This study seeks the strain along a shortest lattice vector under uniaxial stress that brings the work function of ZrSnTe2Se2 (single layer) to 5.286 eV, within 0.005 eV, by means of PBE calculations with GPAW with local orbitals. All calculations were performed on structures previously relaxed at the PBEsol level. The set of settings at which runs were possible comprises 0, +1.2, +2.4 and +4.8 % and no others.

An initial calculation at 0 % yields 5.273 eV. A result that is too low at the outermost setting leaves only one direction open. The subsequent run therefore used +2.4 %, for which the value was 5.306 eV.

A linear estimate from the last two runs gives about +0.9 %. The nearest setting that can be used is +1.2 %, yielding 5.286 eV. With this result inside the tolerance, the search is complete after three runs in total.